Which of these 11 crystals that contain selenium reaches a minimum direct gap of 0.615 eV, to within 0.030 eV? Candidates were calculated one by one, PBE+D4 in VASP. Geometries come from an earlier relaxation with PBE+D3(BJ).

Candidates with their known mean atomic mass:

```
candidate,mean atomic mass (u)
Bi4Te3Se3 (P2/m),145.56
Bi2Sb2Te2Se3S (Pm),118.57
P2Se3 (P2_1/c),59.77
Ga4TeSe2S (P3m1),74.56
In8Te2Se3S3 (P3m1),94.18
Sb2Se3 (Pnma),96.09
Ga3InSe3S (P3m1),74.12
GaSe (P6_3/mmc),74.35
GaIn3Se3S (Cm),85.39
In2SeS (P3m1),85.17
GaIn2Se2S (Cm),81.56
```

Earlier results for crystals that contain selenium show that those with a higher mean atomic mass mostly have a smaller minimum direct gap. That guides the choice here.

The first run, for GaSe, gives 0.841 eV. The result is too high. GaIn3Se3S, whose mean atomic mass is 85.39 u and so higher, gives 0.506 eV. Linear estimate from the last two points: mean atomic mass about 81.80 u. Nearest candidate left: GaIn2Se2S at 81.56 u. Result: 0.621 eV. This crystal meets the target within the tolerance. Total: three runs.